The question is which share of In replaced by Al gives InAs (zinc blende) a density of 5.60 g/cm³, within 0.09 g/cm³. It is answered by calculations with PBEsol, carried out in Quantum ESPRESSO. Calculations are available only at the following settings: 0, 25, 50, 75 and 100 %.

At 50 %, the first run yields 4.77 g/cm³.
Too low so far. To find out which way to move, a second run is made at 100 %, and it yields 3.69 g/cm³.
A linear estimate from the last two runs puts the target at about 12 %. The closest setting available is 0 %, and it gives 5.58 g/cm³.
As this falls within the tolerance, the search is complete.